For 13 films with (110) faces that contain ruthenium, a surface energy of 2.0 J/m² is sought, within 0.1 J/m². One candidate at a time is calculated, using r2SCAN in the unnamed code.

Earlier work provides mean nearest-neighbour distance for each candidate, as listed in the following table.

```
candidate         crystal structure    film  mean nearest-neighbour distance (Å)
Al3NiRu(110)                   I4mm   6.5 Å                                2.474
RuSi(110)                 CsCl type   4.1 Å                                2.450
IrRuSi2(110)                 P4/mmm  10.5 Å                                2.457
Al5CoRu4(110)                P4/mmm   4.2 Å                                2.502
ZrRu(110)                 CsCl type  13.7 Å                                2.756
Ta5RuW4(110)                 P4/mmm   9.0 Å                                2.704
TiRu2Si(110)                Heusler   6.3 Å                                2.524
VRu(110)                  CsCl type   4.2 Å                                2.471
TiNbRu2(110)                 P4/mmm   8.6 Å                                2.614
Al3CuRu2(110)                P4/mmm   8.6 Å                                2.521
Al5Ni2PtRu2(110)             P4/mmm   6.4 Å                                2.486
Al2RhRu(110)                 P4/mmm   4.2 Å                                2.528
TaNbRu2(110)                 P4/mmm   6.4 Å                                2.651
```

Earlier results for films with (110) faces that contain ruthenium show that those with a larger mean nearest-neighbour distance mostly have a higher surface energy. This is used to guide the choice.

A first calculation is made for Al2RhRu(110). It gives 2.5 J/m². The value is too high. The next candidate, RuSi(110), has a smaller mean nearest-neighbour distance (2.450 Å). For it, 1.9 J/m² is obtained. This crystal meets the requirement. The search is finished after two runs.